At which biaxial strain in the (0001) plane does the mean nearest-neighbour distance of SnS2 (P6_3mc) reach 2.562 Å? We allow a tolerance of 0.002 Å and find the answer with PET-MAD-S 1.6+D3(BJ) calculations in UPET. It helps to know from the start that runs are possible only at -1, 0, +1 and +2 % and at no setting in between.

The first run, at +1 %, gives 2.581 Å.

At this point the result is too high. Here a basic fact helps us: stretching a crystal usually moves its atoms apart. Following it, we choose −1 % for the next run and obtain 2.561 Å. This is close enough to the target of 2.562 Å, so the search ends after two runs.